Finding the pressure that gives SmHfSi (I4/mmm) the mean nearest-neighbour distance we want

The question here is at which pressure the mean nearest-neighbour distance of SmHfSi (I4/mmm) reaches 2.932 Å, within 0.002 Å. We'll answer it with MACE-MPA-0 calculations in MACE 0.3.16. Keep in mind that the choices are 0, 2, 3 and 4 GPa. We can't do a run at any other setting.

Our first run is at 2 GPa, and it comes out at 2.913 Å. So far the result is too low. The physics helps here: pressure usually brings the atoms closer together. Following that, we pick 0 GPa, which comes out at 2.933 Å. That lands inside the tolerance around the target of 2.932 Å, so we stop.